At which pressure does the product of resistivity and mean free path of MoC (WC type) reach 15.60 ×10⁻¹⁶ Ω m², to within 0.03 ×10⁻¹⁶ Ω m²? Calculations with PBEsol in the unnamed code can answer that. Here the choice is restricted: a run can be set up at 0, 5, 10, 15 and 20 GPa, but nowhere else.

The first run, at 0 GPa, gives 16.12 ×10⁻¹⁶ Ω m². With the first run at a limit of the range and its value too high, the remaining candidates all lie on one side. Trying 5 GPa next gives 15.89 ×10⁻¹⁶ Ω m². Going by a straight line through the last two runs, the target should be near 11.3 GPa. The nearest setting, 10 GPa, produces 15.78 ×10⁻¹⁶ Ω m². By a linear estimate from the last two runs, the target lies near 18.2 GPa. The run at 20 GPa, the nearest setting available, gives 15.58 ×10⁻¹⁶ Ω m². That is within the tolerance, so the search ends after four runs.

Here are all of those runs side by side, in the order in which they were carried out.

| pressure (GPa) | resistivity × mean free path (×10⁻¹⁶ Ω m²) |
|---|---|
| 0 | 16.12 |
| 5 | 15.89 |
| 10 | 15.78 |
| 20 | 15.58 |